**LiO (P6_3/mmc): search over biaxial strain in the (11-20) plane for a target minimum direct gap**

Goal: a minimum direct gap of 2.006 eV (within 0.008 eV) for LiO (P6_3/mmc), to be reached by adjusting the biaxial strain in the (11-20) plane. All runs used LDA in FLEUR MaX-R8.1. Before these runs, the structures had been relaxed using r2SCAN. Runs were possible only at -1, 0, +1 and +2 %.

Started at 0 %. Result: 2.073 eV. Since the value was too high and one run gave no direction, the next run was placed at +1 %. Result: 2.012 eV. The search ended here, since the result was inside the tolerance. Total: two runs.